Among 9 crystals with the fluorite structure, one with an electron–phonon coupling constant of 0.46 within 0.01 is sought. Each candidate is calculated separately using PBEsol in the unnamed plane-wave code.

The table below lists the Drude plasma energy of each candidate, taken from earlier calculations.

```
candidate  Drude plasma energy (eV)
NbH2                           6.04
CuSn2                          8.82
LuH2                           5.13
PtSn2                          5.86
VH2                            5.18
CoSi2                          6.47
IrSn2                          5.98
NiSi2                          5.50
ScH2                           4.79
```

Earlier results for crystals with the fluorite structure show that those with a higher Drude plasma energy mostly have a larger electron–phonon coupling constant. This was used to guide the choice.

The first calculation is for NiSi2 and gives 0.27.

The value is under the target. Next is CuSn2, whose Drude plasma energy is higher, at 8.82 eV. The result is 0.46.

Since the result agrees with 0.46, this crystal is the one that was looked for.